Finding a crystal with the wanted shear modulus among crystals of space group Pm-3m that contain carbon

Using PET-OMat-S in UPET, we go through 12 crystals of space group Pm-3m that contain carbon one by one, looking for a shear modulus of 43 GPa within 6 GPa. From earlier calculations, the formation energy is already known for every candidate:

```
candidate  formation energy (eV/atom)
Hf3NbC4                         -0.90
Ta3NbC4                         -0.61
Zr3NbC4                         -0.83
LiNi3C                          -0.10
Ti4C3N                          -1.13
V4C3N                           -0.62
GaFe3C                          -0.09
Pd4C                             0.22
Mg3InC                           0.12
Ti4CN3                          -1.58
Fe4C                             0.10
LiCo3C                           0.04
```

For crystals of space group Pm-3m that contain carbon, earlier calculations suggest that the formation energy and the shear modulus tend to move in opposite directions: a higher formation energy mostly means a lower shear modulus. That guides which candidate to try. The search begins with Ti4CN3. Its shear modulus is 174 GPa. The result is too high, so the next formation energy should be higher. Ta3NbC4 has -0.61 eV/atom. It gives 174 GPa. The value lies above the target, and Pd4C, whose formation energy of 0.22 eV/atom is higher, is tried next. The result is 41 GPa. That matches the target of 43 GPa, and the search ends after three runs.